Calculations with PBE in VASP tell us at which pressure the maximum zone-centre phonon frequency without LO shift of AlInAsP (Pmm2) equals 386 cm⁻¹ within 1 cm⁻¹. The available runs use 0, 0.5, 1 and 1.5 GPa, and nothing lies in between.

A first run at 0 GPa returns 383 cm⁻¹. The search starts at the end of the available range, but the value there is too low. As a result, every remaining candidate lies on one side, and 1 GPa comes next. It yields 393 cm⁻¹. From a straight line through the last two points, the target lies at about 0.30 GPa. The nearest setting, 0.5 GPa, gives 388 cm⁻¹. Between 0 GPa and 0.5 GPa, which sit next to each other among the settings, the result crosses 386 cm⁻¹. Neither value lies within the tolerance, so the search ends without a match. 0.5 GPa gives the nearest result, 388 cm⁻¹. Interpolating linearly, the target falls at about 0.30 GPa.